# Setting the minimum direct gap of BaSrZr2O6 (Amm2) by adjusting the biaxial strain in the (100) plane

The task is to find the biaxial strain in the (100) plane at which BaSrZr2O6 (Amm2) has a minimum direct gap of 3.99 eV, to within 0.02 eV. The minimum direct gap is calculated with SCAN in VASP 6.6.1. The geometry of each crystal was taken from a previous relaxation with PBEsol. The available settings are -3, -1.5, 0, +1.5 and +3 %, and no other values can be run.

At 0 %, the first calculation gives 4.11 eV. Since the result is too high and one point alone does not give a direction, a second run follows at -1.5 %. The result is 4.04 eV. A straight line through the last two runs reaches the target at about -2.6 %. The nearest available setting is -3 %, which gives 4.00 eV. No more runs are needed, since this result is within the tolerance of the target.